Which of 10 crystals of space group Pc has a Debye temperature of 501 K, within 20 K? The Debye temperature is calculated one candidate at a time with MACE-MPA-0 in MACE 0.3.16.

The following table gives the volume per atom of every candidate. The values come from earlier calculations.

```
candidate    volume per atom (Å³)
In4As3P                      28.8
HfVS4                        18.0
Mg2SiGeN4                    11.5
ZrGeO4                       11.0
MnFeCoNi2                    11.4
Na2BeSiO4                    11.1
TaNbP2                       15.5
Y3InO6                       14.1
HfTa2NbV2C4                  12.3
NaLiAl2O4                    11.9
```

Among crystals of space group Pc, earlier results link a larger volume per atom to a lower Debye temperature in most cases. We use this to choose. The first candidate is Na2BeSiO4. Its Debye temperature comes out at 655 K. To bring the value down, a crystal with a larger volume per atom is chosen. This is TaNbP2 (15.5 Å³), which gives 489 K. This crystal matches the target. No further candidates are needed.